Which biaxial strain in the (11-20) plane brings the mean nearest-neighbour distance of CdO (wurtzite) to a set value?

The task is to find the biaxial strain in the (11-20) plane at which CdO (wurtzite) has a mean nearest-neighbour distance of 2.229 Å, within 0.001 Å. Calculations with PBE in SIESTA 5.4.2 provide the answer. For this task, you pick your runs from 0, +1, +2 and +3 % and from nothing else.

You start at 0 % and obtain 2.223 Å. The current value is too low. From physics we know that stretching a crystal usually moves its atoms apart, so +1 % is the sensible next choice. It yields 2.226 Å. A straight line through the two latest points meets the target at roughly +2.0 %. At +2 %, the nearest setting, the result is 2.231 Å. None of the available settings works. The results for +1 % and +2 % enclose the target of 2.229 Å, and both lie outside the tolerance. Of the two, +2 % comes closest with 2.231 Å. A linear estimate places the target at about +1.6 %.

Here are all the runs so far, listed in the order in which they were done.

| strain (%) | mean nearest-neighbour distance (Å) |
|---|---|
| 0 | 2.223 |
| 1 | 2.226 |
| 2 | 2.231 |